The question in this section is which of 12 crystals that contain indium has a band gap of 1.80 eV, to within 0.10 eV. The band gap was calculated one candidate at a time with SCAN in GPAW. Prior to the calculations reported here, each structure was relaxed with r2SCAN.

The table below gives the mean atomic mass of every candidate, which was known beforehand.

```
candidate   structure  mean atomic mass (u)
Y2AlInO6           R3                    42
GaInSbAs           Cm                    95
GaInO3            R3m                    47
AlIn3O6            R3                    47
Ga3In5Te8          C2                   113
GaInAs2           R3m                    84
GaInS3             Cc                    56
In4SbAsP2       P-42m                    90
Nb6AlIn          Pm-3                    87
In3AsP2         I-4m2                    80
Al3Ga2InN6         Cm                    35
GaIn4Sb3P2         Cm                    96
```

For crystals that contain indium, earlier results suggest that a higher mean atomic mass usually goes with a smaller band gap. This trend helped to decide which candidate to try next. The search started with GaInSbAs, giving a band gap of 0.00 eV. The value is below the target, so the next candidate has a lower mean atomic mass. This is GaInS3 (56 u), which gives 1.74 eV. This lies close enough to the target of 1.80 eV, so the search ended with this crystal after two runs.